This section looks for a shear modulus of 130 GPa, to within 5 GPa, among 14 crystals that contain silicon. The shear modulus of each candidate is computed separately with PET-OMAD-S in UPET. The following table gives each candidate with its formation energy, taken from earlier calculations.

| candidate | structure | formation energy (eV/atom) |
|---|---|---|
| VSiGe | I4mm | -0.35 |
| Ti2SiC | Imm2 | -0.57 |
| HfNb3Si4 | Pmm2 | -0.46 |
| Si3N4 | I-43d | -1.17 |
| Ti3Ta3Si4 | Amm2 | -0.80 |
| TaWMo2Si8 | I-4m2 | -0.53 |
| ZnSiN2 | R-3m | -0.52 |
| Zr2Si4Ge3C3 | P3m1 | 0.07 |
| ZrTiMo2Si4 | Pmm2 | -0.42 |
| Si4GeSn | I-4m2 | 0.08 |
| Si4GeC5 | P3m1 | -0.13 |
| HfSi5N8 | F-43m | -1.11 |
| SiGe2Pb | Cm | 0.20 |
| HfTa3Si8 | Amm2 | -0.46 |

For crystals that contain silicon, earlier results indicate that the shear modulus is mostly lower where the formation energy is higher. The choice of candidates follows this.

The search begins with Si4GeSn. Its shear modulus is 37 GPa. This lies below the target. With its lower formation energy of -0.80 eV/atom, Ti3Ta3Si4 is calculated next and gives 113 GPa. A linear estimate from the last two results places the target near a formation energy of -1.00 eV/atom. The closest remaining candidate is HfSi5N8, at -1.11 eV/atom, with 131 GPa. With a result inside the tolerance, this is the crystal sought, found after three runs.